**The lattice parameter a of Ge3SnS4 (Pmmm) as a function of pressure**

At what pressure does Ge3SnS4 (Pmmm) attain a lattice parameter a of 3.8540 Å, to within 0.0010 Å? Calculations with r2SCAN in VASP 6.6.1 are used to answer this. Within this study, a crystal can be evaluated at 0, 0.5, 1 and 1.5 GPa only.

The initial setting is 0 GPa. This gives 3.8814 Å. The result up to this point is too high. Given that pressure usually shortens the lattice parameters, the setting 1 GPa is examined next. It gives 3.8625 Å.

Drawing a straight line through the two most recent points, one expects the target at roughly 1.45 GPa. The run at 1.5 GPa, the nearest available setting, gives 3.8539 Å. This is within the tolerance around the target, and no further runs are needed. The search required three runs in total.

The complete set of runs, arranged in the order in which they were made, is given in the table below.

| pressure (GPa) | a (Å) |
|---|---|
| 0 | 3.8814 |
| 1 | 3.8625 |
| 1.5 | 3.8539 |